Determination of the biaxial strain in the (010) plane required for a target density in Pt8Si7Ge (Pm)

The aim was to identify the biaxial strain in the (010) plane at which Pt8Si7Ge (Pm) has a density of 12.59 g/cm³, within 0.01 g/cm³. To this end, r2SCAN calculations were carried out with VASP. The search is limited to the values -2.25, -1.5, -0.75 and 0 %, at which calculations can be performed.

The first calculation, performed at 0 %, yielded 12.44 g/cm³. The value obtained so far was too low. Since stretching a crystal usually lowers its density, the search moved to -1.5 %, which gave 12.59 g/cm³. The target is thus reached at -1.5 %, with 12.59 g/cm³, after two runs in total.